# Among crystals that contain magnesium: a crystal with a specified cohesive energy

Calculations with PBEsol in VASP 6.6.1 are run on one candidate at a time to find which of 15 crystals that contain magnesium has a cohesive energy of 5.573 eV/atom, within 0.100 eV/atom. Before the calculations, the structures were relaxed using HSE06. Listed below is the mean atomic mass of each candidate, known beforehand.

```
candidate    structure  mean atomic mass (u)
MgZnO2            P3m1                 30.42
MgSe         rock salt                 51.64
MgSe       zinc blende                 51.64
MgZnS2            P3m1                 38.45
MgZnC2N4          P2/m                 21.22
MgCdS2           P-4m2                 50.21
MgGeN2            R-3m                 31.24
MgTe          wurtzite                 75.95
SrMgO2          P4/mmm                 35.98
MgCdSe2          P-4m2                 73.66
MgS        zinc blende                 28.18
MgTe         rock salt                 75.95
MgCdS2            P3m1                 50.21
MgS           wurtzite                 28.18
MgCN2             R-3m                 16.08
```

Earlier results suggest that, within crystals that contain magnesium, the cohesive energy is mostly lower where the mean atomic mass is higher. This informs the next choice.

The first candidate is MgZnS2, with a cohesive energy of 3.600 eV/atom.

As the value is below the target, MgZnC2N4 is chosen next for its lower mean atomic mass of 21.22 u. It yields 5.527 eV/atom.

That matches the target of 5.573 eV/atom within the tolerance, so this is the crystal looked for, found after two runs.